Target: a substitution energy of 0.51 eV within 0.06 eV, among 13 niobium-doped crystals. Each candidate is calculated in turn with SevenNet-l3i5 in SevenNet.

Below are the distances to the site's neighbours of all candidates, as calculated earlier.

```
candidate   crystal structure                                                                defect  mean distance to neighbours (Å)
Zr3GeO8                 I-42m                                            Nb-doped, cell of 24 atoms                           1.9529
TiSi2                    Fddd                                            Nb-doped, cell of 36 atoms                           2.7030
TiN                 rock salt                                            Nb-doped, cell of 32 atoms                           2.1775
HfTiO4                 Pmc2_1                                            Nb-doped, cell of 24 atoms                           1.9640
CrSi2                  P6_222                                            Nb-doped, cell of 27 atoms                           2.6113
TaAl4Ir5               P4/mmm                                            Nb-doped, cell of 40 atoms                           2.8653
Sr3ZrTi2O9              P-3m1                                            Nb-doped, cell of 45 atoms                           2.0104
TiAl                     C2/m                                            Nb-doped, cell of 36 atoms                           2.8722
Ti2SnC               P6_3/mmc  Nb-doped, +1.6% biaxial strain in the (0001) plane, cell of 32 atoms                           2.1900
HfTiSi4                  C2/m                                            Nb-doped, cell of 36 atoms                           2.7294
HfTi7Si8                   Pm                                            Nb-doped, cell of 32 atoms                           2.6582
Lu2Al8Co               P4/mmm                                            Nb-doped, cell of 33 atoms                           2.8942
TiPd3                P6_3/mmc                                            Nb-doped, cell of 48 atoms                           2.7891
```

In earlier results for niobium-doped crystals, distances to the site's neighbours and substitution energies mostly move in opposite directions: a larger distance to the site's neighbours usually means a lower substitution energy. This guides the choice.

1. For Nb-doped HfTiO4, the first candidate, substitution energy is 1.45 eV.
2. The value is above the target, so the next candidate has a larger distance to the site's neighbours. This is Nb-doped TiN (2.1775 Å), which gives 1.69 eV.
3. The result for Nb-doped TiN runs against the rule of thumb, showing that more than distance to the site's neighbours matters. The search continues. To bring the value down, we picked Nb-doped TiSi2, with a larger distance to the site's neighbours of 2.7030 Å, and obtained 0.09 eV.
4. Linear estimate for distance to the site's neighbours: about 2.5651 Å. Next Nb-doped CrSi2, the nearest remaining at 2.6113 Å: 0.36 eV.
5. Below the target, so a smaller distance to the site's neighbours is tried next. Nb-doped Ti2SnC, at 2.1900 Å, gives 0.53 eV.

Close enough to 0.51 eV, so this is the crystal sought.